The work function of 10 films with (100) faces is calculated one candidate at a time, with WC in SIESTA 5.4.2, until one reaches 3.854 eV within 0.060 eV. Values of the mean nearest-neighbour distance, taken from earlier calculations, are listed for all candidates.

| candidate | crystal structure | film | mean nearest-neighbour distance (Å) |
|---|---|---|---|
| PdS2(100) | Pbca | 8.3 Å | 2.16 |
| Ag3Sn(100) | – | 7 Å, Ag at the surface | 2.92 |
| Zn3Hg3Br2F10(100) | – | 10 Å, Br at the surface | 2.12 |
| InBi(100) | – | 12 Å, Bi at the surface | 3.15 |
| LiMgPb2(100) | – | 11 Å, Li at the surface | 3.09 |
| PdPtSiGe(100) | Pmn2_1 | 5.4 Å | 2.43 |
| CaBe2Ge2(100) | P4/nmm | 5.9 Å | 2.47 |
| AgPd2Sn(100) | – | 7 Å, Pd at the surface | 2.79 |
| VPd3(100) | I4/mmm | 5.7 Å | 2.65 |
| WO2(100) | rutile | 5.0 Å | 1.94 |

Within films with (100) faces, earlier results show mean nearest-neighbour distance and work function mostly moving in opposite directions, a larger mean nearest-neighbour distance with a smaller work function. This guides the search.

First candidate: AgPd2Sn(100). Its work function comes out as 4.525 eV.

This is too high, so the next candidate has a larger mean nearest-neighbour distance: InBi(100), with 3.15 Å. It gives 3.889 eV.

This is within the tolerance, and the search stops at this crystal after two runs.